### Finding the biaxial strain in the (0001) plane that gives Mg3CdTeS3 (P3m1) the wanted mean nearest-neighbour distance

For Mg3CdTeS3 (P3m1), the aim was to find the biaxial strain in the (0001) plane at which the mean nearest-neighbour distance reaches 2.4944 Å, to within 0.0009 Å. The calculations were made with PBEsol in VASP. Only the settings -1, 0, +1 and +2 % can be run, and no values in between.

The calculation at 0 %, the first of the series, gave 2.5000 Å.

With the result too high, I relied on the fact that stretching a crystal usually moves its atoms apart. That points towards −1 %, which gave 2.4940 Å. With this result the target is met within the tolerance, after two runs.